### Finding the strain along [0001] under uniaxial stress at which BN (wurtzite) reaches the wanted elastic constant C44

At what strain along [0001] under uniaxial stress does the elastic constant C44 of BN (wurtzite) come to 311.3 GPa, within 1.0 GPa? The runs below, done with PBEsol in Quantum ESPRESSO 7.5, answer this. I should say that runs are possible at 0, +1.2, +2.4 and +3.6 % and at nothing in between.

The first run, at 0 %, gave 332.9 GPa.

The first run was at one end of the available settings, and its result came out too high. That leaves only the settings on one side, so the next run used +1.2 %, which gives 326.1 GPa.

A linear estimate from the last two runs gives about +3.8 %. The next run was therefore at +3.6 %, the nearest available setting, with a result of 311.9 GPa.

That meets the target within the tolerance, so there was no need to go further. In all, the search used three runs.